## Searching crystals that contain niobium for a given density of states near the Fermi level

Which of 11 crystals that contain niobium has a density of states near the Fermi level of 0.779 states/eV per atom, within 0.040 states/eV per atom? The density of states near the Fermi level is calculated with LDA in Elk, one candidate at a time. All calculations used structures previously relaxed with r2SCAN. For all candidates the mean atomic mass is known in advance:

```
candidate,mean atomic mass (u)
TaNb2Ru2W (P4mm),125.46
Nb4AsP3 (C2),67.43
NbSi2 (I4/mmm),49.69
Ta4NbN5 (P-6m2),88.67
NbAlRhW (P4mm),101.66
Nb6AuPt (Pm-3),118.69
Nb3Mo (Fm-3m),93.67
TaNbW2 (P2/m),160.38
NbPt (Pmma),143.99
TiNbMoSi6 (P2),45.03
NbCd (Pmma),102.66
```

Among crystals that contain niobium, earlier results show a common trend: the higher the mean atomic mass, the higher the density of states near the Fermi level, in most cases. This trend directs the search.

The calculation for Nb6AuPt, the first candidate, gives a density of states near the Fermi level of 1.212 states/eV per atom. The result is above the target. The next candidate should have a lower mean atomic mass, and Ta4NbN5 (mean atomic mass 88.67 u) gives 0.043 states/eV per atom. The last two points, taken on a straight line, give about 107.57 u as the mean atomic mass for the target. The nearest remaining crystal is NbCd, at 102.66 u, and it yields 0.803 states/eV per atom. Since this value is within the tolerance of the target, the crystal is the one sought, found after three runs.